At which biaxial strain in the (0001) plane does the minimum direct gap of Na3TaNb2O9 (P-3m1) come to 1.791 eV, to within 0.007 eV? This is answered here by vdW-DF-C09 calculations using SIESTA 5.4.2. Structural relaxation was carried out in advance with PBE. Runs are limited to the following settings: 0, +1, +2 and +3 %.

A first calculation is made at 0 %, with the result 1.869 eV. At the outermost setting used in the first run, the value came out too high, which leaves only the settings on one side. Of these, +1 % is taken next and gives 1.833 eV. From a straight line through the two latest points, the target is expected at about +2.2 %. A run at +2 %, the nearest possible setting, gives 1.786 eV. Agreement with the target within the tolerance is reached, and the search is closed, three runs having been made.

The runs described above are listed below in the order in which they were carried out.

| strain (%) | minimum direct gap (eV) |
|---|---|
| 0 | 1.869 |
| 1 | 1.833 |
| 2 | 1.786 |